Setting the biaxial strain in the (11-20) plane to get the target minimum direct gap for MgZnCdO3 (P3m1)

My goal was a minimum direct gap of 0.921 eV for MgZnCdO3 (P3m1), within 0.010 eV, by adjusting the biaxial strain in the (11-20) plane. I did the calculations in ABINIT at the PBEsol level. Of all the settings, only -2, -1, 0, +1 and +2 % are open to me for runs.

Starting at -2 %, I got a value of 1.194 eV.

The value from my first run was too high, and that run had used the last setting available in that direction. That left one side only, so I tried -1 % and got 1.163 eV.

I was heading the right way but hadn't reached the target, so I tried 0 % next. The result was 1.133 eV.

Still not far enough, so I pushed on to +1 %, which gave 1.031 eV.

A straight line through the last two runs reaches the target at about +2.1 %. The nearest setting I could use was +2 %, and it gave 0.925 eV.

That falls within the tolerance, so I did not need further runs. It took five runs in all.